We look for a crystal with an elastic constant C33 of 285.07 GPa, within 8.00 GPa, among 13 crystals that contain aluminium, calculating one candidate after another with PBEsol in the unnamed plane-wave code.

Previous calculations supply the volume per atom of all the candidates, gathered in the table below.

```
candidate          volume per atom (Å³)
AlAs (wurtzite)                   22.84
NbAl5Ir2 (I4/mmm)                 14.80
AlGaIn2Sb4 (R3m)                  31.69
AlGa2In2P5 (R3m)                  22.23
Al3NiCuRu (P3m1)                  12.63
Al2GaSbAs2 (P3m1)                 24.85
V2Al (I4/mmm)                     13.82
Ta2Al5Pt (P4/mmm)                 15.73
TaAl2Cu (P4/mmm)                  14.55
Ti2AlCu (I4/mmm)                  14.68
Ta6Al7 (R-3m)                     15.89
Al3Ag (P4/mmm)                    16.25
TaAl5Rh4 (P4/mmm)                 13.76
```

For crystals that contain aluminium, past results indicate that the volume per atom and the elastic constant C33 tend to move in opposite directions. A larger volume per atom therefore points to a lower elastic constant C33, which informs the next choice.

1. Beginning with Ti2AlCu, we obtain an elastic constant C33 of 178.41 GPa.
2. Since the value is below the target, a crystal with a smaller volume per atom comes next. Al3NiCuRu, whose volume per atom is 12.63 Å³, yields 324.53 GPa.
3. A straight line through the last two points suggests a volume per atom near 13.18 Å³. Of those left, TaAl5Rh4 (13.76 Å³) comes closest, and yields 274.11 GPa.

That brings the search to a close, empty-handed. Both the rule used to pick candidates and the results in hand indicate that the crystal sought would have a volume per atom in the range from 12.63 Å³ to 13.76 Å³. There is, though, no candidate yet to be tried within that range. Across all three runs, the nearest figure was 274.11 GPa, for TaAl5Rh4.